Selection from crystals that contain gallium by formation energy

Calculations with revPBE in SIESTA are performed on one candidate at a time to find which of 9 crystals that contain gallium has a formation energy of -0.8483 eV/atom, within 0.0500 eV/atom. For all candidates the mean atomic mass is available beforehand, as given below.

| candidate | mean atomic mass (u) |
|---|---|
| GaInO3 (R32) | 46.51 |
| CaGa2 (P6/mmm) | 59.84 |
| YGaN2 (P3m1) | 46.66 |
| GaInN2 (P3m1) | 53.14 |
| Ga2CdSe4 (I-4) | 81.11 |
| TaGaO4 (Cmc2_1) | 52.44 |
| AlGaIn4N6 (Cm) | 53.34 |
| ScGaN2 (R-3m) | 35.67 |
| Al3Ga2Sb2As3 (R3m) | 68.87 |

Earlier results for crystals that contain gallium show that those with a higher mean atomic mass mostly have a higher formation energy. This trend was used to guide the choice of candidates.

The search is begun with GaInO3, giving -1.4801 eV/atom. This result is too low, so a crystal with a higher mean atomic mass is taken next: CaGa2, with a mean atomic mass of 59.84 u. It gives -0.5007 eV/atom. Linear estimation based on the previous two results points to a mean atomic mass of about 55.11 u. Accordingly, AlGaIn4N6, with 53.34 u, is calculated next, giving -0.2359 eV/atom. The value for AlGaIn4N6 does not follow the rule of thumb and lies further from the target. Other factors besides the mean atomic mass must therefore play a role, and the search goes on. To lower the result, a crystal with a lower mean atomic mass is selected: YGaN2 (46.66 u). Its calculation yields -0.8759 eV/atom. The target of -0.8483 eV/atom is reached within the tolerance, and the search was completed after four runs with this crystal.